The search is among 11 crystals of space group R3m that contain oxygen. The target is a formation energy of -3.479 eV/atom, within 0.100 eV/atom. Calculations are made singly, with LDA in the unnamed code. The candidates are listed below, with their known mean atomic mass.

```
candidate	mean atomic mass (u)
BaSrZr2O6	50.34
RbLiTaNbO6	46.23
AlInCdO4	45.46
CsLiTaNbO6	50.97
BaSrTi2O6	41.67
GaAgTeO	80.30
InGaZnO4	44.85
GaAgSO	56.41
GaAgSeO	68.14
YInCdO4	54.30
ScInCdO4	48.03
```

Earlier results for crystals of space group R3m that contain oxygen show that those with a higher mean atomic mass mostly have a higher formation energy. This is used to guide the choice. The first candidate is YInCdO4. Its formation energy comes out as -2.242 eV/atom. The value is too high. The next candidate, InGaZnO4, has a lower mean atomic mass (44.85 u). For it, -1.939 eV/atom is obtained. The result for InGaZnO4 moved away from the target. This goes against the rule of thumb. So the mean atomic mass is not all that counts. The search is continued. Since the result was too high, the search moved to BaSrTi2O6, a crystal with a lower mean atomic mass of 41.67 u. Its value was -3.525 eV/atom. This is the crystal that was looked for, and the search ends.